Which of the 12 tellurium vacancies in crystals that contain selenium has a defect formation energy of 2.63 eV, give or take 0.06 eV? I checked one candidate at a time with SevenNet-l3i5+D3(BJ) calculations in SevenNet 0.13.0. From calculations done before, the maximum shift of a host atom of each candidate is as follows:

```
candidate	crystal structure	defect	max. shift of a host atom (Å)
ScSb3Te4Se2	Pm	Te vacancy (site 2 of 4), cell of 29 atoms	0.447
In4TeSe2S	P3m1	Te vacancy, cell of 31 atoms	0.244
Bi2Te2Se	R-3m	Te vacancy, cell of 34 atoms	0.140
MgZn6Te2Se5	R3m	Te vacancy (next to 4 Zn), cell of 41 atoms	0.844
Mo2TeSeS2	P3m1	Te vacancy, cell of 23 atoms	0.039
Al4TeSe2S	P3m1	Te vacancy, cell of 31 atoms	0.391
Ga2TeSe	P6_3mc	Te vacancy, cell of 31 atoms	0.390
ZnCdTeSe	R3m	Te vacancy, cell of 27 atoms	1.091
Ga3InTe2Se2	P3m1	Te vacancy (site 1 of 2), cell of 31 atoms	0.378
Sb4Te3Se3	C2/m	Te vacancy (6-fold site), cell of 29 atoms	0.292
BiSb3Te3Se3	R3m	Te vacancy (site 3 of 3), cell of 29 atoms	0.282
Sb2Te2Se	Cm	Te vacancy (site 1 of 4), cell of 29 atoms	0.335
```

For tellurium vacancies in crystals that contain selenium, previous results suggest that the maximum shift of a host atom and the defect formation energy mostly rise together. Candidates with a larger maximum shift of a host atom should therefore have a higher defect formation energy, and I chose on that basis. The Te vacancy in Al4TeSe2S came first and gave 1.52 eV. To bring the value up, I chose the Te vacancy in MgZn6Te2Se5, with a larger maximum shift of a host atom of 0.844 Å, and it gave 2.67 eV. Since this is within the tolerance, this crystal is the answer, found after two runs.